Which biaxial strain in its plane gives W3Se2S4 (single layer) the right band gap

The question here is at which biaxial strain in its plane the band gap of W3Se2S4 (single layer) reaches 1.491 eV, within 0.050 eV. We'll answer it with GFN1-xTB calculations in tblite 0.8.0. The runs are limited to 0, +1.5, +3 and +4.5 %, with nothing in between.

At +1.5 %, the result is 1.839 eV. The value is above the target, but one run doesn't tell us which way to move. At +4.5 % we get 1.164 eV.

From a straight line through the last two runs, the target should be around +3.0 %. We run at +3 %, the nearest available setting, and get 1.482 eV. This result meets the target within the tolerance, and with three runs made, we're finished.